We want the pressure at which the lattice parameter a of ReWTe4 (P-6m2) reaches 3.5660 Å, within 0.0060 Å. r2SCAN+rVV10 calculations in VASP 6.6.1 answer this. Only a fixed set of settings is available: 0, 1.5, 3 and 6 GPa.

We begin with 0 GPa. This gives 3.6193 Å. Our current result is too high. Because pressure usually shortens the lattice parameters, we choose 1.5 GPa next. That run gives 3.5907 Å. A straight line through the last two runs reaches the target at about 2.8 GPa. The nearest available setting is 3 GPa. It gives 3.5624 Å. This is close enough. We end the search here.

Read the table from top to bottom to follow the runs as they happened.

| pressure (GPa) | a (Å) |
|---|---|
| 0 | 3.6193 |
| 1.5 | 3.5907 |
| 3 | 3.5624 |